Task: find which of 15 crystals of four elements had a band gap of 2.13 eV, within 0.20 eV. The band gap was calculated with HSE06@PBE in GPAW, one candidate at a time. Structures used here came from an earlier relaxation with PBEsol.

Before the runs, the mean atomic mass of all candidates was available, as follows.

\begin{tabular}{lrr}
\hline
candidate & structure & mean atomic mass (u) \\
\hline
K2NaAlH6 & Fm-3m & 13.4 \\
SrCaW2O8 & I-4 & 51.9 \\
CaSnB2O6 & R-3 & 27.6 \\
ZnHgPI & Pmm2 & 106.0 \\
KNa2TlF6 & Fm-3m & 40.3 \\
Mg2TaAlO6 & Fm-3m & 35.3 \\
Zn6Cd2SeS7 & P3m1 & 57.5 \\
CaSbCN & R3m & 47.0 \\
Hf2GeSnO8 & C2/m & 56.4 \\
Al3Ga2BAs6 & P31m & 56.7 \\
GaInBi2O6 & P-6m2 & 69.8 \\
BaSrSb4O12 & P2/m & 50.2 \\
Ag2GePbS4 & Fmm2 & 78.0 \\
YAuSO & P3m1 & 83.5 \\
Zn8Te4Se3S & I-4m2 & 81.4 \\
\hline
\end{tabular}

The next candidate was chosen using earlier results for crystals of four elements, in which a higher mean atomic mass mostly came with a smaller band gap. A first calculation on Zn8Te4Se3S gave a band gap of 1.84 eV. To bring the value up toward the target, a lower mean atomic mass was tried: Ag2GePbS4, at 78.0 u, which gave 1.74 eV. The run on Ag2GePbS4 did not follow the rule of thumb and took the result away from the target. Other factors besides the mean atomic mass were at work. The search went on. Result too low. Moved to a lower mean atomic mass with GaInBi2O6 (69.8 u): 2.32 eV. That matched the target of 2.13 eV within the tolerance, and the search among crystals stopped here.